**Finding the right share of Al replaced by Zn for the density of states near the Fermi level of Al (hcp)**

To find the share of Al replaced by Zn at which Al (hcp) has a density of states near the Fermi level of 0.426 states/eV per atom (within 0.010 states/eV per atom), I did a series of LDA runs with VASP 6.6.1. These calculations start from structures relaxed earlier with PBEsol. I should mention that I'm limited to 0, 25, 50, 75 and 100 %, and runs at any other setting aren't possible.

Starting at 50 %, I obtained 0.361 states/eV per atom. That is below the target. To see which way the value moves, a second run was needed, and at 75 % it gave 0.307 states/eV per atom. A linear estimate from the last two points puts the target at roughly 20 %, so the next run was at 25 %, the closest available setting, giving 0.406 states/eV per atom. Still short of the target, though heading the right way, so I pushed on to 0 % and got 0.431 states/eV per atom. That falls within the tolerance, so no further runs were needed.